Which of 8 crystals that contain beryllium has a Drude plasma energy of 6.48 eV, within 0.10 eV? The Drude plasma energy was calculated for one candidate at a time with PBE in VASP 6.6.1.

The table below gives, for each candidate, the volume per atom obtained in earlier calculations.

```
candidate,structure,volume per atom (Å³)
BeCo,CsCl type,8.7
Ti3Be,Immm,15.1
ZrBe,C2/m,16.3
TiBe3,Immm,10.6
BeAl2Ni3,P-3m1,11.2
TiBe,Imma,12.7
ZrBe5,R32,11.7
BePd,CsCl type,11.3
```

In earlier results for crystals that contain beryllium, crystals with a larger volume per atom have mostly shown a lower Drude plasma energy. This observation is used to choose among the candidates.

A first calculation on ZrBe5 yields 3.63 eV. The value lies below the target. BeCo, whose volume per atom is smaller at 8.7 Å³, is therefore calculated next and gives 6.97 eV. To lower the result, a candidate with a larger volume per atom is needed. TiBe3, at 10.6 Å³, gives 5.09 eV. With three runs completed, the search is closed without a result. The wanted crystal is expected to have a volume per atom somewhere between 8.7 Å³ and 10.6 Å³, according to the results and the rule followed throughout, and no untried candidate meets this condition. The closest value was 6.97 eV, found for BeCo.